Target effective electron mass: 0.21 mₑ, within 0.04 mₑ. Candidates: 11 crystals that contain germanium. Calculated one by one, PBEsol, GPAW 26.7.0.

Below is the band gap for every candidate, taken from earlier calculations.

```
candidate   structure  band gap (eV)
NbInSiGeO8      I-4m2          2.902
GeSeS              Pc          1.716
SiGe3O8           R-3          1.606
RbKGeF6          P3m1          5.969
MgIn2GeO6          R3          2.034
GeCO4              Cc          4.059
Mg3ZnGe2O8      P-3m1          2.748
Ge2B12C            Cm          0.603
PbGeO3           C2/m          1.121
Si2GeSnO8        Imm2          2.578
WGePbO6            P2          3.387
```

Among crystals that contain germanium, earlier results link a larger band gap to a larger effective electron mass in most cases. The choice follows this. Run 1 is RbKGeF6. Its effective electron mass comes out at 0.65 mₑ. The value is too high. With a smaller band gap of 4.059 eV, GeCO4 is next and gives 0.66 mₑ. GeCO4 moved away from the target, against the rule of thumb. So band gap is not all that counts. Search continues. Over target, so smaller band gap next. Candidate Si2GeSnO8, band gap 2.578 eV. Result: 0.30 mₑ. From the last two results, a straight line points to a band gap of about 2.208 eV. Ran MgIn2GeO6 (2.034 eV): 0.23 mₑ. The crystal we looked for is found. The search ends.